We are looking for a crystal with a Young's modulus of 256.58 GPa, give or take 7.00 GPa, among 8 crystals of space group P4/mmm. Each candidate is calculated in turn with PET-OMAD-S, using UPET. The mean nearest-neighbour distance of each candidate is known from earlier calculations:

| candidate | mean nearest-neighbour distance (Å) |
|---|---|
| LaMg4Si3 | 2.69 |
| TaNbCN | 2.20 |
| TiAlW2 | 2.68 |
| NaSc2CuTe4 | 2.89 |
| AlNi | 2.48 |
| Pt8Si3Ge | 2.47 |
| AgAu | 2.85 |
| AlCuAg2 | 2.75 |

Earlier results for crystals of space group P4/mmm show that those with a larger mean nearest-neighbour distance mostly have a lower Young's modulus, which guides the choice here. A first run on NaSc2CuTe4 returns a Young's modulus of 68.50 GPa. As the result is below the target, the next candidate should have a smaller mean nearest-neighbour distance. Pt8Si3Ge, at 2.47 Å, comes out at 147.38 GPa. That is too low, so a crystal with a smaller mean nearest-neighbour distance is next: TaNbCN, whose mean nearest-neighbour distance is 2.20 Å. It gives 397.68 GPa. Left the search there after three runs. On present results and the search rule, the wanted mean nearest-neighbour distance lies between 2.20 Å and 2.47 Å, but no candidate left untried comes within those bounds. The nearest miss was Pt8Si3Ge at 147.38 GPa.